### Change in volume per atom among antimony-doped crystals

This search looks for a crystal among 14 antimony-doped crystals whose change in volume per atom comes to 3.02 %, to within 0.20 %. Each is calculated in turn with CHGNet 0.3.0+D3(BJ) in the chgnet package.

Distance to the site's neighbours of the candidates, from earlier calculations:

```
candidate   crystal structure                      defect  mean distance to neighbours (Å)
Si3GeO8                  Cmmm  Sb-doped, cell of 24 atoms                             1.96
WMoSe3S                  P3m1  Sb-doped, cell of 24 atoms                             2.70
Hg3AsSe4I              P6_3mc  Sb-doped, cell of 36 atoms                             2.75
SiGe2Sn3N8               C2/m  Sb-doped, cell of 28 atoms                             2.10
TiSiC2                   P3m1  Sb-doped, cell of 48 atoms                             2.09
ZrSnSe2S2                P3m1  Sb-doped, cell of 24 atoms                             2.68
GaIn3Se4                 P3m1  Sb-doped, cell of 32 atoms                             2.79
ZrHfSe2S2                P3m1  Sb-doped, cell of 24 atoms                             2.90
PtSn3S8                  C2/m  Sb-doped, cell of 24 atoms                             2.66
Mo3TeSe4S                  Cm  Sb-doped, cell of 27 atoms                             2.74
W3MoSeS7                 P3m1  Sb-doped, cell of 48 atoms                             2.81
SiSeS                    P3m1  Sb-doped, cell of 27 atoms                             2.58
Si4SnC5                   R3m  Sb-doped, cell of 30 atoms                             2.11
ZrSe2               CdI2 type  Sb-doped, cell of 27 atoms                             2.74
```

Earlier results for antimony-doped crystals show that a larger distance to the site's neighbours mostly comes with a smaller change in volume per atom. This guides the choice of candidate.

1. Starting point Sb-doped W3MoSeS7, result -0.50 %.
2. Result too low. Next candidate Sb-doped Si4SnC5, distance to the site's neighbours 2.11 Å, smaller than before. Result 3.46 %.
3. The result is above target, so Sb-doped SiSeS, with a larger distance to the site's neighbours of 2.58 Å, is next. It gives 2.98 %.

This crystal meets the target within tolerance. The search stops here.